Finding the strain along [0001] under uniaxial stress that gives GaInS3 (R-3) the wanted volume per atom

For GaInS3 (R-3), we look for the strain along [0001] under uniaxial stress at which the volume per atom comes to 20.844 Å³, allowing 0.020 Å³ either way. We use PBE in the unnamed code for each calculation. The available settings are -1.5, -0.75, 0, +0.75 and +1.5 %, and runs can only be done at these values.

Our first run is at 0 %. It gives 20.767 Å³.

The current result is too low. We can use what we know, namely that stretching a crystal usually gives it more volume, to pick +0.75 % as the next setting. It gives 20.849 Å³.

This falls within the tolerance, so the search is finished.

For exactly 20.844 Å³, interpolation between the runs gives a setting of about +0.704 %.